Which of 9 crystals of space group P1 has a volume per atom of 17.9 Å³, within 0.5 Å³? The volume per atom is calculated for one candidate at a time, with r2SCAN in VASP 6.6.1.

The table lists the known mean atomic mass of each candidate:

| candidate | mean atomic mass (u) |
|---|---|
| Li2AlGaTeSe3 | 59.4 |
| AlGaInSb3 | 96.1 |
| V2SbAsO8 | 35.5 |
| SiGeO4 | 27.5 |
| Rb2Au2ICl5 | 86.9 |
| CdAg2SnSe2S2 | 83.6 |
| Ga2TeSe2 | 85.0 |
| HfTi3Se8 | 79.5 |
| MgTiS3 | 33.7 |

A rule from earlier results applies to crystals of space group P1. Those with a higher mean atomic mass mostly have a larger volume per atom. So the mean atomic mass guides the choice. We start with Rb2Au2ICl5. The result is 31.5 Å³. Too high. We move to a lower mean atomic mass and pick SiGeO4 (27.5 u). The result is 18.0 Å³. Close enough. This is the crystal with a result near 17.9 Å³, and no more candidates are needed.